We search among 13 crystals of space group Fm-3m that contain copper for one with a volume per atom of 17.0 Å³ within 0.2 Å³, computing one candidate at a time with PBE in VASP. The following table gives the known mean atomic mass of each candidate:

| candidate | mean atomic mass (u) |
|---|---|
| Cu3H | 47.9 |
| CuMo3 | 87.8 |
| CuOsH6 | 32.5 |
| Mn3Cu | 57.1 |
| Cu3C | 50.7 |
| Al7Cu | 31.6 |
| Cu8H | 56.6 |
| YCu6ClO8 | 39.6 |
| Ta3Cu | 151.6 |
| AlCu6 | 58.3 |
| CuW3 | 153.8 |
| Cu | 63.5 |
| Cu3Ru | 72.9 |

Earlier results for crystals of space group Fm-3m that contain copper show that those with a higher mean atomic mass mostly have a larger volume per atom. This guides the choice of the next candidate.

1. The search opens with YCu6ClO8. Its volume per atom is 12.5 Å³.
2. To raise the result, we pick Ta3Cu, whose mean atomic mass is higher at 151.6 u. The calculation gives 16.9 Å³.

The value meets the target of 17.0 Å³ within the tolerance, so this crystal is the one we want.